### Pressure as a route to a target mean nearest-neighbour distance in AlCdS2Cl (P2/m)

The question here is the pressure at which AlCdS2Cl (P2/m) attains a mean nearest-neighbour distance of 2.4304 Å, within 0.0020 Å, and it is answered by calculations with r2SCAN in VASP. Runs could be performed at 0, 1.5, 3 and 4.5 GPa and at no other settings.

Starting at 0 GPa, the value obtained is 2.4438 Å.

Here the value was too high, and pressure usually brings the atoms closer together. The next setting chosen on that basis was 3 GPa, giving 2.4177 Å.

By a linear estimate from the last two runs, the target lies at about 1.5 GPa. At 1.5 GPa, the nearest setting available, the value is 2.4299 Å.

The result falls within the tolerance, which concluded the search.